At what pressure does the density of ZrHfW2Mo2 (Imm2) reach 13.257 g/cm³, within 0.030 g/cm³? Calculations with PBEsol in VASP answer the question. The calculations could be run only at 0, 3, 6 and 9 GPa.

A first run at 0 GPa returns 12.857 g/cm³.

So far the value is too low. Physics tells us that pressure raises the density. That points the search toward 3 GPa. The run there gives 13.028 g/cm³.

By a linear estimate, the target lies near 7.0 GPa. The next run uses the closest setting, 6 GPa. It returns 13.193 g/cm³.

The last step went the right way, but not far enough. The next run goes further, to 9 GPa, and gives 13.353 g/cm³.

No setting hits the target. The results for 6 GPa and 9 GPa, two neighbouring settings, bracket 13.257 g/cm³. Both miss by more than the tolerance. The nearest is 6 GPa, which gives 13.193 g/cm³. Drawing a straight line between the two results puts the target at roughly 7.2 GPa.

All of the calculations described so far appear below. They are listed in the order they were run.

```
pressure (GPa)  density (g/cm³)
0                        12.857
3                        13.028
6                        13.193
9                        13.353
```